# Which of the crystals of two elements comes closest to the wanted minimum direct gap

This page tracks a search through 13 crystals of two elements for a minimum direct gap of 2.9 eV within 0.2 eV, with each candidate calculated separately in GPAW at the LDA level.

We start from the volume per atom of each candidate, which earlier calculations provide, as shown in the following table.

| candidate | structure | volume per atom (Å³) |
|---|---|---|
| BaCl2 | Pnma | 27.0 |
| BeS | P-3m1 | 15.0 |
| HfO2 | fluorite | 10.4 |
| Cu2Se | Pn-3m | 21.9 |
| CO2 | P4_32_12 | 7.3 |
| ZrS2 | P6_3mc | 21.3 |
| GaSe | R-3m | 23.6 |
| MgO | Pm-3n | 14.1 |
| HfO2 | Pnma | 9.5 |
| MgO | wurtzite | 11.4 |
| Si11Sn | R3 | 20.6 |
| TiO2 | C2/m | 11.6 |
| MgTe | wurtzite | 32.3 |

For crystals of two elements, earlier results suggest that the volume per atom and the minimum direct gap mostly move in opposite directions, so those with a larger volume per atom tend to have a smaller minimum direct gap. This guides the choice.

A first calculation for MgO (wurtzite) gives a minimum direct gap of 3.5 eV.

The target lies below this value. The next crystal should have a larger volume per atom, and MgO (Pm-3n), at 14.1 Å³, is chosen. Its result is 2.9 eV.

That matches the target of 2.9 eV closely enough, and this crystal is the one the search was after.